The question considered is which thickness of a film with (100) faces brings the mean nearest-neighbour distance of TiSi (Pnma) to 2.4488 Å, with a tolerance of 0.0010 Å. It is answered by PBE calculations in the unnamed code. Calculations are available only at the following settings: 6.5, 9.8, 13.1 and 16.3 Å.

A first calculation at 13.1 Å gives 2.4691 Å. The result lies above the target. To establish the direction, a second calculation is performed at 9.8 Å, which yields 2.4632 Å. The last step moved in the right direction but not far enough. The next run, at 6.5 Å, gives 2.4485 Å. The search is complete. The setting 6.5 Å gives 2.4485 Å, within the tolerance.